# Search for the biaxial strain in the (0001) plane at which LiAlO2 (R-3m) reaches a target strain normal to the plane

The target is a strain normal to the plane of 0.32 % for LiAlO2 (R-3m), with an accepted deviation of 0.07 %. The required biaxial strain in the (0001) plane is found from a series of SevenNet-l3i5 calculations in SevenNet. Runs are possible at the following settings only: -2.4, -1.2, +1.2 and +2.4 %.

A first calculation at −2.4 % yields 0.70 %. Because a crystal that is stretched in a plane usually gets thinner across it and the current value is too high, +1.2 % is chosen for the next run. It yields −0.35 %. From a linear estimate based on the last two results, the target is expected near −1.1 %. The closest setting that can be used is −1.2 %, where 0.35 % is obtained. The target is thereby met within the tolerance, so no further runs are made.

For reference, all runs are tabulated below in order of execution.

```
strain (%)  normal strain (%)
−2.4                     0.70
1.2                     −0.35
−1.2                     0.35
```